## Searching crystals that contain indium for a given minimum direct gap

We have 13 crystals that contain indium, and we want the one whose minimum direct gap comes to 3.77 eV, give or take 0.09 eV. Each candidate gets its own HSE03 calculation in VASP. One thing to keep in mind is that the structures were relaxed with PBEsol before these calculations were done. The mean atomic mass is known for each crystal on the list:

| candidate | structure | mean atomic mass (u) |
|---|---|---|
| GaInN2 | P3m1 | 53.14 |
| YScInN3 | P3m1 | 48.45 |
| Ga2InN3 | P6_3mc | 49.38 |
| AlIn2N3 | P-3m1 | 49.77 |
| Ga2InB2P5 | I-4m2 | 43.08 |
| Y2ScInN4 | P2/m | 49.20 |
| GaInSbP | Pmm2 | 84.32 |
| In3AsP2 | P3m1 | 80.22 |
| AlInO3 | R3c | 37.96 |
| InCuO2 | R-3m | 52.59 |
| AlGa2In3As6 | P-4m2 | 80.03 |
| Al3InAs4 | Amm2 | 61.93 |
| Sc2InN3 | Immm | 41.13 |

Earlier results give a useful rule for crystals that contain indium: where the mean atomic mass is higher, the minimum direct gap is mostly smaller. We let this guide the choice. We begin with Sc2InN3. The calculation gives 2.65 eV. As the result falls short of the target, AlInO3, with a lower mean atomic mass of 37.96 u, is calculated next and gives 3.82 eV. This is the one, so we stop the search here.